Effective electron mass of Al3Ga2As5 (R3m) as a function of biaxial strain in the (10-10) plane

At what biaxial strain in the (10-10) plane does the effective electron mass of Al3Ga2As5 (R3m) reach 0.064 mₑ, within 0.002 mₑ? Calculations with PBE in VASP are used to answer this. The available settings are limited to -4.5, -3, -1.5 and 0 %.

The search begins at −1.5 %, with a result of 0.069 mₑ. This lies above the target, and the direction is not yet known. The second run, at 0 %, gives 0.061 mₑ. The search ends without a match. Settings −1.5 % and 0 % are neighbours and bracket 0.064 mₑ, yet both results fall outside the tolerance. The nearest result is 0.061 mₑ, from 0 %, and a straight line between the two gives the target at roughly −0.6 %.